# Finding the biaxial strain in the (100) plane at which SiO2 (Ima2) reaches a given minimum direct gap

Search for the biaxial strain in the (100) plane that brings the minimum direct gap of SiO2 (Ima2) to 5.89 eV, within 0.01 eV, using PBEsol calculations in VASP. We are restricted to 0, +0.75, +1.5 and +2.25 %. Any other setting cannot be run.

Run 1, at +0.75 %, gives 5.96 eV. The value is too high, but a single run gives no direction. Tried +2.25 % next and got 5.79 eV. The last two runs, joined by a straight line, meet the target at roughly +1.37 %. Using +1.5 %, the nearest available, gives 5.89 eV. That meets the target of 5.89 eV within tolerance. No further runs needed.